The search looks for the biaxial strain in the (0001) plane that brings the volume per atom of Ba2N (R-3m) to 34.9 Å³ within 0.2 Å³, using r2SCAN calculations in the unnamed plane-wave code. The available settings are -2.4, -1.2, 0, +1.2 and +2.4 %. Runs at other settings are not possible.

At 0 %, the first calculation gives 35.6 Å³. It is known that stretching a crystal usually gives it more volume. As the value so far is too high, -2.4 % is chosen next and yields 34.1 Å³. From a straight line through the last two results, the target lies near -1.1 %. At -1.2 %, the closest available setting, the result is 34.8 Å³. The tolerance is met, which completes the search after three runs.